This report follows a search among 12 crystals of space group P4/mmm. The target is an effective hole mass of 0.97 mₑ within 0.05 mₑ, and we calculate each candidate with PBEsol in VASP. The following table collects the band gap of the candidates from earlier calculations.

```
candidate,band gap (eV)
Ca2SeS,2.00
CaCdF4,4.10
CsLiPb2Br6,1.50
Li2PdBr4,0.45
CsNaPb2Br6,1.47
Ca3Ti2SnO9,1.76
Tl2IBr,1.48
SrLi4Se2Br2,2.56
CsKPb2Br6,1.45
NaTlCl2,2.73
K2CdPbCl6,0.85
CsRbPb2Br6,1.42
```

The choice follows a trend from earlier results for crystals of space group P4/mmm: where the band gap is larger, the effective hole mass is mostly larger. The first candidate is Tl2IBr, and its effective hole mass comes out at 0.29 mₑ. To bring the value up, we take SrLi4Se2Br2, a crystal with a larger band gap of 2.56 eV. The result is 0.77 mₑ. A linear estimate from the last two results suggests a band gap of roughly 3.01 eV. The closest remaining candidate is NaTlCl2, with 2.73 eV, whose calculation yielded 0.95 mₑ. With this result the crystal matches 0.97 mₑ, and the search stops after three runs.